Among 12 crystals of space group Immm, you look for a density of 5.69 g/cm³, with a tolerance of 0.20 g/cm³. The calculations run one by one in VASP 6.6.1 with PBE.

The mean atomic mass is known for all candidates and appears in the following table.

\begin{tabular}{lr}
\hline
candidate & mean atomic mass (u) \\
\hline
SnBi2SeS2 & 113.3 \\
Co2Rh & 73.6 \\
ZrTiGe2O8 & 34.4 \\
HfTi3O8 & 37.5 \\
Al2In & 56.3 \\
MgPb2SeS2 & 97.0 \\
Sr2PdO3 & 54.9 \\
Ni2RuSi6 & 43.0 \\
HgPb2TeSe2 & 150.1 \\
NbV2C3 & 38.5 \\
TaNb2C3 & 67.1 \\
ZrWGe2 & 105.1 \\
\hline
\end{tabular}

Among crystals of space group Immm, those with a higher mean atomic mass mostly have a higher density in earlier results, and this guides our choice.

The first candidate is TaNb2C3, and its density comes out as 9.80 g/cm³. Since the value exceeds the target, ZrTiGe2O8 comes next, with a lower mean atomic mass of 34.4 u. It gives 5.25 g/cm³. A straight line through the two latest results reaches the target at a mean atomic mass of about 37.6 u. The best match left is HfTi3O8 (37.5 u), and it yields 5.57 g/cm³. The value is close enough to 5.69 g/cm³, so this crystal is the answer.